# LaYAu2Bi4 (P4mm): density as controlled by strain along [100] under uniaxial stress

Using PBEsol in VASP, the strain along [100] under uniaxial stress was adjusted from run to run to bring the density of LaYAu2Bi4 (P4mm) to 11.57 g/cm³, within 0.01 g/cm³. The available settings are limited to -2, -1, 0, +1 and +2 %.

Run 1 is at 0 % and gives 11.60 g/cm³.

The current value is too high, and stretching a crystal usually lowers its density. The search therefore continued with +2 %, which produced 11.54 g/cm³.

Drawing a straight line through the last two results puts the target near +1.0 %. At +1 %, the nearest setting available, the value is 11.57 g/cm³.

This is within the tolerance of the target, so the search ends here.